# Al5GaN6 (P3m1): setting the minimum direct gap by adjusting the strain along [0001] under uniaxial stress

The aim was a minimum direct gap of 4.81 eV for Al5GaN6 (P3m1), within 0.02 eV, by adjusting the strain along [0001] under uniaxial stress. All runs were TASK calculations in GPAW. Bear in mind that the structures were relaxed with a different method, PBEsol, before these runs. I should mention that I'm limited to -1.2, 0, +1.2 and +2.4 %, and runs at any other setting aren't possible.

A first calculation at 0 % came out at 4.95 eV.

Too high, then, though from one point there's no telling which way to go. I therefore did a second run at +1.2 %, which came out at 4.82 eV.

That falls within the tolerance, so no further runs were needed.